Which biaxial strain in the (001) plane brings the density of ZrHf3O8 (P-4m2) to 9.647 g/cm³? We accept anything within 0.040 g/cm³. To find out, we run PET-OMAD-S in UPET 0.3.1. The catch is that runs exist for -2.4, -1.2, 0, +1.2 and +2.4 % and for nothing in between.

First try: −2.4 %. That gives 9.922 g/cm³. The value came out too high. What we know is that stretching a crystal usually lowers its density. So −1.2 % is the sensible next step. It gives 9.745 g/cm³. From a straight line through the last two runs, the target sits at roughly −0.5 %. Running at 0 %, the closest option, gives 9.561 g/cm³. So no available setting meets the target of 9.647 g/cm³. The neighbours −1.2 % and 0 % bracket it. Both results miss the tolerance. The nearer one is 0 %, giving 9.561 g/cm³. A linear estimate puts the target at about −0.6 %.

This table puts every run from the text in one place. It keeps the order in which they ran.

```
strain (%)  density (g/cm³)
−2.4                  9.922
−1.2                  9.745
0                     9.561
```